Thickness of a film with (001) faces as a handle on the mean nearest-neighbour distance of GeN2 (Pa-3)

At which thickness of a film with (001) faces does the mean nearest-neighbour distance of GeN2 (Pa-3) reach 1.616 Å, to within 0.001 Å? We answer this with r2SCAN calculations in the unnamed plane-wave code. We can run the calculations at 4.7, 7, 9.4 and 11.7 Å, and at no other settings.

At 11.7 Å, the first result is 1.627 Å. An extreme setting was used first, and the result was too high. The remaining candidates all lie on one side of it. Next is 7 Å, with a result of 1.621 Å. We are closer, but not there yet. Going further, to 4.7 Å, gives 1.616 Å. This result is close enough to 1.616 Å, so we stop here.